The task is to find, among 9 crystals that contain hafnium, one with a maximum zone-centre phonon frequency without LO shift of 231.77 cm⁻¹, give or take 30.00 cm⁻¹. Each candidate is calculated in turn with PBEsol in Quantum ESPRESSO.

For each candidate, the mean nearest-neighbour distance comes from earlier calculations. They are listed below.

```
candidate                  mean nearest-neighbour distance (Å)
CaHfSO2 (P4/mmm)                                        2.2979
Hf2SeN2 (Immm)                                          2.2475
HfSiGe4N8 (R3m)                                         1.9309
Li8HfO6 (R-3)                                           1.9245
HfIn (CsCl type)                                        3.0202
HfTiN2 (P4/mmm)                                         2.1836
CaHfO3 (cubic perovskite)                               2.2056
HfGeN2O (I4mm)                                          1.8935
HfSiC2 (R3m)                                            1.9633
```

Among crystals that contain hafnium, a larger mean nearest-neighbour distance usually goes with a lower maximum zone-centre phonon frequency without LO shift. The search uses this as a guide.

First up is Hf2SeN2, with a result of 671.76 cm⁻¹. The result is too high. The next pick is HfIn, with a larger mean nearest-neighbour distance of 3.0202 Å. It returns 147.50 cm⁻¹. That is too low, so the next candidate should have a smaller mean nearest-neighbour distance. The choice is CaHfSO2, whose mean nearest-neighbour distance is 2.2979 Å. It gives 559.62 cm⁻¹. Here the search comes to an end. The results and the guiding rule suggest that the mean nearest-neighbour distance of the wanted crystal lies between 2.2979 Å and 3.0202 Å. Every untried candidate lies outside that range. The best result, 147.50 cm⁻¹, belonged to HfIn. That closes the search after three runs.